We search 13 crystals of space group P3m1 for one with a maximum zone-centre phonon frequency without LO shift of 620.7 cm⁻¹, give or take 30.0 cm⁻¹, running PBEsol in VASP for one candidate at a time. Each candidate comes with a known mean atomic mass, as follows:

```
candidate    mean atomic mass (u)
ScIn3N4                     55.68
CoCuAuSn                   109.54
Zn2HgTeSe2                 102.82
B2AsN                       27.64
YAl2InN4                    39.21
Al2GaSb2As                  73.69
Mg4Te3Se                    69.87
Cd2PbSeS2                   95.85
WMoSiB                      79.67
Cd6SeS5                     76.14
MgCd5Te4Se2                104.56
SrGaSiH                     46.61
MgZnHgO3                    56.38
```

Among crystals of space group P3m1, a higher mean atomic mass mostly goes with a lower maximum zone-centre phonon frequency without LO shift, according to earlier results. The search uses this to pick candidates.

The calculation for Al2GaSb2As, our first pick, gives 353.6 cm⁻¹. Below target, so a lower mean atomic mass is next: SrGaSiH (46.61 u) gives 1106.9 cm⁻¹. From the last two results, a straight line places the target at a mean atomic mass of about 64.09 u. Mg4Te3Se, with 69.87 u, lies closest and yields 301.2 cm⁻¹. Linear estimate: a mean atomic mass of about 60.65 u. Nearest remaining candidate: MgZnHgO3 (56.38 u). Result: 577.6 cm⁻¹. We fit a straight line to the last two results and find a mean atomic mass of about 54.28 u. Among the rest, ScIn3N4 (55.68 u) is nearest. It gives 614.6 cm⁻¹. That settles it. This crystal is the one sought, found after five runs.